### Finding the right biaxial strain in the (001) plane for a chosen in-plane stress in Si7Sn (P-43m)

At which biaxial strain in the (001) plane does the in-plane stress of Si7Sn (P-43m) reach -1.5 GPa, within 0.1 GPa? Calculations with PBE in VASP can answer this. Runs were possible at a fixed set of settings only. These were -1, -0.5, +0.5 and +1 %.

The search begins at -0.5 %, with a result of -0.7 GPa.

The search tries -1 % next and gets -1.5 GPa. The reason for this choice is simple. The value was too high, and more stretching needs more tensile stress.

This is close enough to the target of -1.5 GPa. The search stops after two runs.